Selection from crystals of four elements by minimum direct gap

The minimum direct gap is calculated with PBE0@PBE in GPAW for one candidate at a time, until one of 13 crystals of four elements gives 3.90 eV within 0.20 eV. The calculations were based on structures previously relaxed with PBEsol. The mean atomic mass, already known for each candidate, is listed below.

| candidate | structure | mean atomic mass (u) |
|---|---|---|
| Cs2Cd2Br3Cl3 | R-3m | 83.67 |
| LaLuAl2O6 | I-42m | 46.38 |
| HfZn2GeO6 | R3 | 47.79 |
| Mg2Cd4Te3S3 | P3m1 | 81.44 |
| Rb4PdPtC4 | P-3m1 | 69.14 |
| ZnCd2HgS4 | P-4m2 | 77.38 |
| Mg6TeSeS4 | P3 | 40.05 |
| ZrGePb2O6 | Amm2 | 67.42 |
| NaCNO | R3m | 16.25 |
| CdPbSe2O6 | Pm | 57.35 |
| CaZrAl2O6 | P4/mmm | 28.13 |
| Na2TaNbO6 | Pm | 41.58 |
| MgAl4HgO8 | F-43m | 32.92 |

Among crystals of four elements, a higher mean atomic mass has mostly been found together with a smaller minimum direct gap in earlier calculations, and the search is guided accordingly. First, NaCNO is calculated. Its minimum direct gap is 6.82 eV. Since the value is too high, CdPbSe2O6 is calculated next for its higher mean atomic mass of 57.35 u. The result is 4.97 eV. A linear estimate from the last two results places the target near a mean atomic mass of 81.12 u. The closest remaining candidate, Mg2Cd4Te3S3 at 81.44 u, yields 1.76 eV. The linear estimate based on the last two results is a mean atomic mass of 65.38 u. ZrGePb2O6, with 67.42 u, is the closest candidate left, and 4.39 eV is obtained. A straight line through the last two points meets the target at a mean atomic mass of about 70.03 u. The nearest remaining crystal is Rb4PdPtC4 (69.14 u), which gives 3.04 eV. For the target of 3.90 eV, the search was concluded without a result. It is inferred from the computed values and the search rule that a mean atomic mass between 67.42 u and 69.14 u would be needed. No untried candidate is found in that window. The closest computed value, 4.39 eV, belongs to ZrGePb2O6.